What we set out to find was the biaxial strain in the (11-20) plane that brought the maximum atomic spin moment of MnB2 (P6/mmm) to 2.75 μB within 0.03 μB, using r2SCAN calculations in the unnamed plane-wave code. Only the settings -3.6, -2.4, -1.2 and 0 % are admissible for the calculations.

We opened with a run at 0 %. It returned 2.85 μB. That first run, at the outermost setting, gave a value that was too high. Nothing lay past it, so we went the other way to -1.2 %, and the result was 2.73 μB. That was within the tolerance, so we stopped there. For exactly 2.75 μB, interpolating between the runs gave a setting of about -1.00 %.